Goal: a density of 7.33 g/cm³ (tolerance 0.01 g/cm³) for RbLiTa2O6 (Amm2), by adjusting the biaxial strain in the (001) plane. Method: PET-MAD-S 1.6 in UPET 0.3.1. My runs are restricted to a fixed set of settings, namely -3, -2, -1 and 0 %.

I started at -3 % and obtained 7.42 g/cm³. At this point the result is too high. I know that stretching a crystal usually lowers its density, so the next setting to try is -1 %. It gave 7.24 g/cm³. A straight line through the last two runs reaches the target at about -2.0 %. The nearest available setting is -2 %, which gave 7.33 g/cm³. The result lies within the tolerance of the target, so no further runs are needed.